The question is at which uniaxial strain along x the pressure of SnO2 (rutile) reaches 5.1 GPa, within 0.2 GPa. Calculations with PBE in the unnamed code answer it. Calculations are available only at -3, -1.8, -1.2 and -0.6 %, so the answer must be chosen from these settings.

The first run, at -0.6 %, gives 1.0 GPa. It is known that stretching a crystal lowers the pressure in it. The present value is too low, so the search moves to -1.2 % and obtains 2.0 GPa. A linear estimate from the last two results puts the target at about -3.06 %, so the run is made at -3 %, the closest setting available, and gives 5.2 GPa. The result is within the tolerance, which ends the search after three runs.